The search covers 10 crystals that contain nickel and seeks a formation energy of 0.1404 eV/atom, within 0.0300 eV/atom, using PBEsol in VASP 6.6.1 for one candidate after another. The candidates and their known mean atomic masses are as follows.

| candidate | structure | mean atomic mass (u) |
|---|---|---|
| FeNi3 | Cu3Au type | 57.98 |
| Mn2CoNiSi2 | P-3m1 | 47.28 |
| FeNiF4 | Cmmm | 31.75 |
| Zn4Ni | I4/mmm | 64.04 |
| CoNiRuSi6 | Imm2 | 43.02 |
| ZnNiCu2 | P4/mmm | 62.79 |
| CdNi2Ru | Heusler | 82.72 |
| Al2CoNi | R3m | 42.90 |
| InNiCuSn | Pmm2 | 88.94 |
| Ni2Ir5Si2Ge2 | P3m1 | 116.36 |

In earlier results for crystals that contain nickel, the formation energy is mostly higher when the mean atomic mass is higher. The candidates are chosen with this in mind.

The first candidate is Al2CoNi. Its formation energy is -0.0830 eV/atom.

Since the value lies below the target, the search picks FeNi3, whose mean atomic mass of 57.98 u is higher. It gives -0.0794 eV/atom.

The value is too low, so ZnNiCu2, with a higher mean atomic mass of 62.79 u, comes next and gives -0.1334 eV/atom.

The step to ZnNiCu2 goes the wrong way despite the rule of thumb. The mean atomic mass guides the search only roughly. Since the value lies below the target, the search picks CdNi2Ru, whose mean atomic mass of 82.72 u is higher. It gives 0.3192 eV/atom.

The result exceeds the target. The search moves to a lower mean atomic mass and takes Zn4Ni (64.04 u), which gives 0.1359 eV/atom.

This matches the target of 0.1404 eV/atom, and the search ends after five runs.